The aim here is to find the biaxial strain in the (0001) plane that gives GaIn3Se3S (P3m1) a band gap of 1.433 eV within 0.020 eV. All calculations were done with HSE06 in VASP 6.6.1. All calculations used structures that had previously been relaxed with PBE+D3(BJ). Only -1, -0.5, 0, +0.5 and +1 % can be used as settings.

Starting at 0 %, I obtain 1.239 eV. Because the result is too low and a single point gives no direction, the next run was at +1 %. It yields 1.044 eV. A linear estimate from the last two points gives about −0.99 %, so I chose the nearest available setting, −1 %. This yields 1.438 eV. This is within the tolerance of the target, so I stopped the search here.